The strain along [001] under uniaxial stress at which Au3Pd (I4/mmm) attains a chosen mean nearest-neighbour distance

For Au3Pd (I4/mmm), we searched for the strain along [001] under uniaxial stress that brings the mean nearest-neighbour distance to 2.8399 Å, allowing a deviation of 0.0010 Å, using PBEsol as implemented in Quantum ESPRESSO 7.5. Runs are available at -1.5, -0.75, 0, +0.75 and +1.5 % and at no other settings.

At -1.5 %, the starting point, the result is 2.8246 Å. The value so far is too low. Since stretching a crystal usually moves its atoms apart, the next run moved to 0 %, which gave 2.8347 Å. From a straight line through the last pair of results, the target should be reached near +0.77 %. The nearest setting available to us is +0.75 %, and it yields 2.8399 Å. This is within the tolerance of the target value, so the search ends here after three runs.